### Crystals of space group P3m1: which one has the wanted minimum optical phonon frequency

The question is which of 11 crystals of space group P3m1 has a minimum optical phonon frequency of 19 cm⁻¹, within 2 cm⁻¹. The minimum optical phonon frequency is calculated with r2SCAN in VASP 6.6.1, one candidate at a time. For every candidate, the mean atomic mass is already available. The list follows.

```
candidate,mean atomic mass (u)
SiSnP2,52
CdHg2Te2S,133
TaSn2B,107
AlInSbAs,85
AlGa2Sb2P,73
Al2SbP,52
AlIn2AsP2,66
MgHgSe2,96
InAgS2,72
Cd3HgTeSe3,113
CaGaGeH,46
```

For crystals of space group P3m1, earlier data link mean atomic mass and minimum optical phonon frequency in opposite directions. A higher mean atomic mass mostly comes with a lower minimum optical phonon frequency. The search follows this link.

First, TaSn2B is calculated. It gives 77 cm⁻¹.

This is too high. So a crystal with a higher mean atomic mass is next: CdHg2Te2S, with 133 u. It gives 15 cm⁻¹.

This lies below the target. Next is Cd3HgTeSe3, whose mean atomic mass is lower, at 113 u. Its result is 19 cm⁻¹.

This crystal meets the target. No further candidates were checked.